The question here is the biaxial strain in the (0001) plane at which ZrTiN2 (P-6m2) attains a volume per atom of 10.185 Å³, within 0.020 Å³, and it is answered by calculations with LDA in GPAW 26.7.0. Runs could be performed at -1.5, -0.75, 0, +0.75 and +1.5 % and at no other settings.

At −1.5 %, the first run yields 10.064 Å³. Here the value was too low, and stretching a crystal usually gives it more volume. The next setting chosen on that basis was 0 %, giving 10.297 Å³.

A straight line through the last two runs reaches the target at about −0.72 %. The nearest available setting is −0.75 %, which gives 10.179 Å³. The result falls within the tolerance, which concluded the search.

The runs described above are collected in the table below, in the order in which they were carried out.

| strain (%) | volume per atom (Å³) |
|---|---|
| −1.5 | 10.064 |
| 0 | 10.297 |
| −0.75 | 10.179 |